**Crystals that contain lutetium: identification of a crystal with a specified formation energy**

A crystal with a formation energy of -3.78 eV/atom (tolerance 0.10 eV/atom) is sought among 8 crystals that contain lutetium. Each candidate is calculated in turn, using LDA in VASP 6.6.1.

Values of volume per atom for the candidates are known from earlier calculations and are given in the following table.

```json
[
  {"candidate": "LuYAl2O6", "structure": "I-42m", "volume per atom (Å³)": 9.645},
  {"candidate": "LuSe", "structure": "zinc blende", "volume per atom (Å³)": 28.437},
  {"candidate": "LuCu4Pt", "structure": "F-43m", "volume per atom (Å³)": 13.203},
  {"candidate": "Lu2ScGaSe6", "structure": "P-6m2", "volume per atom (Å³)": 25.118},
  {"candidate": "Lu6AlGaO12", "structure": "R-3", "volume per atom (Å³)": 12.187},
  {"candidate": "Lu2ScGaO6", "structure": "P-6m2", "volume per atom (Å³)": 12.134},
  {"candidate": "LuTaO4", "structure": "I-4m2", "volume per atom (Å³)": 13.685},
  {"candidate": "Lu2GaInO6", "structure": "P-3m1", "volume per atom (Å³)": 12.890}
]
```

Earlier results for crystals that contain lutetium show that those with a larger volume per atom mostly have a higher formation energy. This trend, which holds for crystals that contain lutetium, was used to guide the choice. The search begins with LuTaO4, which gives -3.64 eV/atom. The value exceeds the target. A smaller volume per atom is chosen, that of LuCu4Pt (13.203 Å³), giving -0.45 eV/atom. Contrary to expectation, LuCu4Pt lies further from the target. So the volume per atom alone does not decide the outcome, and the search goes on. Since the result is too high, LuYAl2O6 follows, its volume per atom being smaller at 9.645 Å³. It gives -3.72 eV/atom. This result meets the target of -3.78 eV/atom, so the crystal sought has been found, after three runs.